The question is which of 13 crystals that contain silicon has a band gap of 1.53 eV, within 0.20 eV. The band gap is calculated with r2SCAN in VASP, one candidate at a time. Atomic positions and cells were taken from a prior relaxation with PBE. The candidates are listed below together with their known mean atomic mass.

```
candidate	mean atomic mass (u)
Zr2SiGe (P2_1/m)	71
CoIrRu2Si8 (R-3m)	56
Si2Ge3Sn3 (P3m1)	79
Zr3SiGe2O12 (P2)	36
SiO2 (C222_1)	20
Si2GeSn3N8 (Pm)	43
Na2AlInSi4O12 (C2)	25
CoW2Si (F-43m)	114
Si6SnC7 (R3m)	27
NiSi (P2_13)	43
ZrSiO4 (Pmma)	31
SiO2 (Cm)	20
SiC (NiAs type)	20
```

Among crystals that contain silicon, a higher mean atomic mass has generally gone together with a smaller band gap in earlier results, which helps to decide which candidate to try.

The calculation for CoIrRu2Si8, the first candidate, yields a band gap of 0.00 eV. As the result is too low, the search moves to a lower mean atomic mass and takes Si2GeSn3N8 (43 u), which comes out at 1.56 eV. This meets the target of 1.53 eV within the tolerance, so this crystal is the match, after two runs.